**Target transverse strain for Lu2Si2O7 (C2/m): search over strain along [100] under uniaxial stress**

The search looks for the strain along [100] under uniaxial stress that brings the transverse strain of Lu2Si2O7 (C2/m) to 0.4 % within 0.1 %, using PET-OMat-S calculations in UPET. Runs are possible only at -2.4, -1.2, +1.2 and +2.4 %.

A first run at −2.4 % yields 0.8 %.

The value is too high, and a crystal that is stretched in one direction usually shrinks across it. The next setting is therefore +1.2 %, with a result of −0.4 %.

Drawing a straight line through the last two runs puts the target at about −1.2 %. The run at −1.2 %, nearest to it, gives 0.4 %.

This meets the target 0.4 % within the tolerance. The search ends here, after three runs.